Selection from crystals of space group Cmmm by formation energy

Here the question is which of 8 crystals of space group Cmmm reaches a formation energy of -2.1541 eV/atom within 0.0700 eV/atom, answered by calculating one candidate at a time with PBE in the unnamed plane-wave code.

Earlier calculations provide the volume per atom of each candidate, as given in the table below.

| candidate | volume per atom (Å³) |
|---|---|
| VWSe4 | 21.3 |
| Li2AgF4 | 12.7 |
| VWS4 | 18.1 |
| WMoSi2Ge2 | 14.5 |
| Al6CoNi3Ru2 | 12.5 |
| VWO4 | 10.8 |
| NbRuO4 | 11.5 |
| Al6CoPt5 | 14.4 |

Since, for crystals of space group Cmmm, a larger volume per atom has mostly been found together with a higher formation energy, this trend served as a guide for the choice. First in line is Al6CoPt5, yielding -0.8596 eV/atom. Too high. A crystal with a smaller volume per atom is chosen, VWO4 (10.8 Å³), and gives -2.1359 eV/atom. Because this result lies within the tolerance, this crystal is the one sought, identified after two runs.